For CaC2 (I4/mmm), the pressure giving a minimum direct gap of 2.364 eV within 0.040 eV is located with RPBE calculations in GPAW. Runs exist for 0, 5, 10, 15 and 20 GPa and for no other setting.

We start at 0 GPa, which gives 2.579 eV.
The value from the first run, made at an extreme setting, exceeds the target. The search therefore moves to the settings on one side, starting with 10 GPa, which gives 2.164 eV.
A linear estimate from the last two runs puts the target at about 5.2 GPa. The nearest setting available is 5 GPa, which gives 2.348 eV.
This is within tolerance of the target, and the search ends.